# Finding the biaxial strain in the (11-20) plane at which Mg5HgSe2S4 (P3m1) reaches a set volume per atom

The task is to find the biaxial strain in the (11-20) plane at which Mg5HgSe2S4 (P3m1) has a volume per atom of 23.41 Å³, within 0.05 Å³. The runs use HSE06 in VASP. Runs can be done only at -4.5, -3, -1.5 and 0 %.

Run one is made at 0 % and gives 24.35 Å³.
So far the result is too high, and stretching a crystal usually gives it more volume. This points to -1.5 % as the next setting. It gives 24.01 Å³.
A straight line through the last two runs reaches the target at about -4.1 %. The nearest available setting is -4.5 %, which gives 23.39 Å³.
Here the result meets the target of 23.41 Å³ within the tolerance, and the search is finished.

Each run mentioned above appears in the following table, in the order it was made.

```
strain (%)  volume per atom (Å³)
0                          24.35
-1.5                       24.01
-4.5                       23.39
```